Which of 9 crystals of space group Pna2_1 has a minimum direct gap of 2.69 eV, within 0.10 eV? We calculate the minimum direct gap for one candidate at a time, using r2SCAN in VASP.

Earlier calculations give the volume per atom of each candidate. The table below lists these values.

```
candidate	volume per atom (Å³)
ZnSiN2	10.293
ZnSnN2	13.511
ZnGeN2	11.389
MgGeAs2	24.720
ScAlN2	12.169
MnSiN2	10.715
InAlN2	12.728
Al2O3	8.966
MgZnO2	11.821
```

For crystals of space group Pna2_1, earlier results suggest a pattern. Where the volume per atom is larger, the minimum direct gap is mostly smaller. We let this guide the search. The first candidate is ZnSiN2, which gives 4.19 eV. We are above the target, so the next crystal should have a larger volume per atom. ZnSnN2 fits, with 13.511 Å³, and gives 0.54 eV. From the last two points, a straight line gives a volume per atom of about 11.615 Å³ for the target. We pick MgZnO2, whose volume per atom of 11.821 Å³ is nearest, and obtain 2.71 eV. This is within the tolerance of the target, so this crystal is the one we were looking for.